The biaxial strain in the (001) plane is sought at which ZrHfO4 (P2_1) has a band gap of 6.61 eV within 0.01 eV. Each run is a PBE0@PBE calculation in GPAW. All calculations use structures relaxed earlier with PBEsol. Runs can be performed at -3.6, -2.4, -1.2 and 0 % and at no other setting.

The first run, at 0 %, gives 6.42 eV. The first run sat at one end of the settings and fell short of the target. Only one side is left to search, so -1.2 % comes next, with 6.44 eV. The change went the right way but not far enough. At -2.4 %, further on, the result is 6.50 eV. The last two runs, joined by a straight line, reach the target at about -4.6 %. The run at -3.6 %, the nearest setting, yields 6.61 eV. The target 6.61 eV is met within the tolerance, which ends the search after four runs.

All runs described above, in order of execution:

```
strain (%),band gap (eV)
0,6.42
-1.2,6.44
-2.4,6.50
-3.6,6.61
```